The search covers 9 sheets that contain indium for an interlayer binding energy of 0.186 J/m² ± 0.004 J/m². Each candidate is calculated separately with PBE+D3(BJ) in Quantum ESPRESSO 7.5.

For each candidate, the layer spacing is available from earlier calculations. The values are as follows.

| candidate | form | layer spacing (Å) |
|---|---|---|
| In2SeS | parallel, S over Se | 8.940 |
| GaInSe2 | turned 180°, Se over Ga | 8.201 |
| InTe | turned 180°, Te over Te | 9.644 |
| GaInS2 | turned 180°, S over In | 7.949 |
| GaInSeS | turned 180°, Se over a hollow | 8.015 |
| InPN2 | parallel, N over N | 7.124 |
| InS | turned 180°, S over a hollow | 8.011 |
| InSe | parallel, Se over Se | 9.093 |
| GaInO2 | parallel, O over O | 7.405 |

In earlier results for sheets that contain indium, the layer spacing and the interlayer binding energy mostly move in opposite directions. A candidate with a larger layer spacing is therefore expected to have a lower interlayer binding energy.

Starting with InTe, the calculated interlayer binding energy is 0.176 J/m². The result is below target. Next is InSe, with a smaller layer spacing of 9.093 Å, giving 0.188 J/m². That meets the target within the tolerance. This crystal is the one sought, and the search ends here.